Finding the biaxial strain in the (001) plane that gives Pt2Ir (Immm) a target Fermi velocity

For Pt2Ir (Immm), find the biaxial strain in the (001) plane that gives a Fermi velocity of 3.421 ×10⁵ m/s, to within 0.009 ×10⁵ m/s. You compute each setting with PBE in GPAW 26.7.0. For this task, you pick your runs from 0, +1, +2 and +3 % and from nothing else.

At +3 %, the first calculation yields 3.343 ×10⁵ m/s.

The first value is too low, and the setting behind it already lies at the edge of the range. The remaining candidates all lie on one side, and +2 % comes next. It yields 3.419 ×10⁵ m/s. The value is within the tolerance, and the search ends after two runs.